## Screening crystals of four elements by bulk modulus

Goal: a bulk modulus of 10 GPa, within 2 GPa, among 16 crystals of four elements. The bulk modulus comes from optB88-vdW calculations in CP2K 2026.2, one candidate at a time. For each candidate, the table below lists the volume per atom from earlier calculations.

```
candidate           volume per atom (Å³)
GaIn2Sb2As (P3m1)                 32.538
ReWSe2S2 (P-6m2)                  19.538
GeSn2Te2Se (P-3m1)                30.555
HfSn3SeS7 (Pm)                    23.873
AlInAsP (P3m1)                    25.002
CsRbICl (P4mm)                    47.452
HgSiPN (P3m1)                     17.812
AlGaInSb3 (P3m1)                  32.613
AlGa3Sb3P (R3m)                   27.807
AlInBiAs (P3m1)                   31.692
Al3BAs2P2 (P3m1)                  19.907
InSnPBr (R3m)                     28.369
HgSiBiN (P3m1)                    24.061
BiSbTe2Se (R3m)                   33.653
Al3GaSb3P (R3m)                   27.647
AlInSbAs (P3m1)                   30.033
```

For crystals of four elements, those whose volume per atom is larger have mostly had a bulk modulus that is lower, according to earlier results. That guides which candidate comes next.

I start with AlInBiAs, which gives 42 GPa.

The result is above the target. I turn to a crystal with a larger volume per atom, CsRbICl (47.452 Å³), which gives 11 GPa.

With this, the crystal that meets the target of 10 GPa is found, and the search ends.